# Dependence of the minimum direct gap of Mg2ZnO3 (P-3m1) on the strain along [0001] under uniaxial stress

The question here is which strain along [0001] under uniaxial stress gives Mg2ZnO3 (P-3m1) a minimum direct gap of 4.725 eV, within 0.010 eV. It is answered by a series of HSE06@PBE calculations in GPAW. Before these calculations, the structures had been relaxed with PBE. Calculations are available only at the settings -1, 0, +1 and +2 %.

Starting at 0 %, the calculation produces 4.806 eV. Since the result is too high and its dependence on the setting is not yet known, a second calculation is made at -1 %, giving 4.886 eV.

A straight line fitted to the previous two runs crosses the target at about +1.0 %. The next calculation uses the closest available setting, +1 %, and yields 4.721 eV. With 4.721 eV at +1 %, the target of 4.725 eV is reached, and the search is complete after three runs.